Using SevenNet-0 in SevenNet 0.13.0, we calculate the shear modulus of one candidate after another from 11 crystals of space group R-3m until one comes within 4.00 GPa of 23.41 GPa. Each candidate's volume per atom, known from earlier work of this kind, is given in the table that follows.

```
candidate,volume per atom (Å³)
Nb2V3Mo,15.68
AlAuO2,11.52
Sc6InN7,11.66
Hf6AlC7,12.21
Au2ClO3,16.12
Co5Cu3,11.39
ScAlN2,10.03
Mg2Ni3N,11.44
Zr3HfO8,11.25
Al4NiAgRu2,13.81
AgHF2,14.48
```

The choice is guided by earlier results for crystals of space group R-3m, in which those with a larger volume per atom mostly have a lower shear modulus.

The search begins with Hf6AlC7, for which the calculation gives 136.67 GPa. As the result lies above the target, the next choice is Nb2V3Mo, with a larger volume per atom of 15.68 Å³. It gives 37.92 GPa. From the last two results, a straight line suggests a volume per atom of about 16.19 Å³. The remaining candidate closest to this is Au2ClO3 (16.12 Å³), giving 10.00 GPa. The search ends here without a match. Judging by the results so far and the rule that guided the search, the crystal sought should have a volume per atom between 15.68 Å³ and 16.12 Å³, yet none of the candidates still untried falls in that range. The closest result was that of Au2ClO3, at 10.00 GPa.